For Na2CO3 (C2/m), where does the mean nearest-neighbour distance hit 1.6838 Å, to within 0.0004 Å, as we vary the biaxial strain in the (001) plane? We find out with PBEsol in SIESTA 5.4.2. What we have to work with is a fixed set of settings, namely -1.5, -0.75, 0, +0.75 and +1.5 %.

Beginning at 0 %, the result is 1.6810 Å. What we have so far is too low. Physics helps here: stretching a crystal usually moves its atoms apart. Following that, the next setting is +0.75 %, and it gives 1.6829 Å.

We're heading in the right direction, just not far enough yet. Going on to +1.5 % gives 1.6840 Å. This lands close enough to 1.6838 Å, so we are done after three runs. Exactly 1.6838 Å would come at about +1.364 %, interpolating between the runs.